Which thickness of a film with (100) faces brings the work function of Ti3NbN4 (I4/mmm) to 2.786 eV? We accept results within 0.005 eV. Each run is done with GPAW 26.7.0 at the PBE level. Only the settings 4.3, 6.4, 8.6 and 10.7 Å are available for runs.

The first run, at 10.7 Å, gives 2.959 eV. Run one sat at the edge of the available settings. The value it gave was too high. So the search can only move one way from here. Next up is 6.4 Å, which gives 2.784 eV. This matches 2.786 eV within the tolerance. No further runs are needed.